### WMoSe4 (single layer): biaxial strain in its plane required for a target mean nearest-neighbour distance

The task is to find the biaxial strain in its plane that brings the mean nearest-neighbour distance of WMoSe4 (single layer) to 2.5440 Å, within 0.0010 Å, with PBE calculations in Quantum ESPRESSO. Runs could be performed at -1.6, -0.8, 0, +0.8 and +1.6 % and at no other settings.

At -0.8 %, the first run yields 2.5383 Å.

The value so far is too low. Since stretching a crystal usually moves its atoms apart, the next setting is +0.8 %, which gives 2.5484 Å.

By a linear estimate from the last two runs, the target lies at about +0.10 %. The nearest setting, 0 %, yields 2.5434 Å.

This falls within the tolerance, which concludes the search.